### ZnSe (wurtzite): determination of the thickness of a film with (10-10) faces required for a specified electron affinity

We require the thickness of a film with (10-10) faces that brings the electron affinity of ZnSe (wurtzite) to 3.78 eV (tolerance 0.03 eV). Runs were made with VASP 6.6.1 at the PBE+U level. The crystal structures were relaxed beforehand with PBEsol. For this study, calculations are possible at 3.4, 6.9, 10.3 and 13.8 Å and at no other setting.

We began at 6.9 Å, which gives 3.67 eV.

The value is below the target. With only one point the direction is unknown, so we tried 10.3 Å, which gives 3.77 eV. This is within tolerance of the target, so the search ends after two runs.